For TaNbIn2O8 (P2), the density depends on biaxial strain in the (010) plane. The aim is a value of 7.31 g/cm³, within 0.02 g/cm³. The calculations are done with PBEsol in VASP. The settings at which a calculation may be performed are restricted to -2.4, -1.2, 0, +1.2 and +2.4 %.

The search begins at -2.4 %. There the value is 7.39 g/cm³. So far the result was too high. It is known that stretching a crystal usually lowers its density. That pointed to -1.2 % as the next setting. The run gave 7.31 g/cm³. The value is close enough to the target. No further runs are needed.